### Which of the crystals that contain nitrogen has the wanted minimum direct gap

The aim is to find, among 9 crystals that contain nitrogen, one with a minimum direct gap of 0.91 eV, within 0.10 eV. Candidates are calculated one at a time with PBEsol in GPAW. Before these calculations, all structures were relaxed with r2SCAN.

For every candidate, the mean atomic mass is known in advance:

```
candidate	mean atomic mass (u)
InBN2 (P3m1)	38
Si3Ge3N8 (Pm)	30
Al2GaInN4 (P3m1)	37
InAlN2 (P3m1)	42
BeSiN2 (I-42d)	16
YScInN3 (C2/m)	48
AlBN2 (Pmc2_1)	16
AlGaBN3 (P3m1)	25
Mg2SiSnN4 (C2)	31
```

For crystals that contain nitrogen, earlier results indicate that the minimum direct gap is mostly smaller where the mean atomic mass is higher, which informs the choice of candidate. First, BeSiN2 is calculated, giving 3.44 eV. Al2GaInN4 follows, as its mean atomic mass of 37 u is higher and the last result was too high. The result is 1.11 eV. A straight line through the last two results puts the target at a mean atomic mass of about 39 u. Of those left, InBN2 comes nearest (38 u), and it gives 0.88 eV. This is within the tolerance of the target, so this crystal is the one sought.